Among 12 crystals that contain sulfur, we seek one whose volume per atom is 17.1 Å³ within 0.5 Å³, calculating candidates one by one with PET-OMat-S+D3(BJ) in UPET.

The table gives the known mean atomic mass of every candidate.

| candidate | mean atomic mass (u) |
|---|---|
| SnS2 (Pa-3) | 60.94 |
| InS (C2/m) | 73.44 |
| Mo4Se7S (P3m1) | 80.72 |
| SbSI (Pnma) | 93.57 |
| H2S (P4_2nm) | 11.36 |
| BiSbS2I2 (Pmc2_1) | 108.11 |
| MoSnS4 (P-6m2) | 57.15 |
| Zn5Te2S3 (C2) | 67.83 |
| LiScS2 (R-3m) | 29.00 |
| CdS (R3m) | 72.23 |
| Cd4TeS3 (P-4m2) | 84.18 |
| WMo3Se2S6 (Cm) | 68.50 |

Within crystals that contain sulfur, those with a higher mean atomic mass have mostly shown a larger volume per atom in earlier results, and the selection follows this rule.

1. The first candidate is MoSnS4, with a volume per atom of 19.6 Å³.
2. Since the result exceeds the target, the next choice is LiScS2, whose mean atomic mass of 29.00 u is lower. It yields 17.0 Å³.

This is the crystal sought, and the search ends.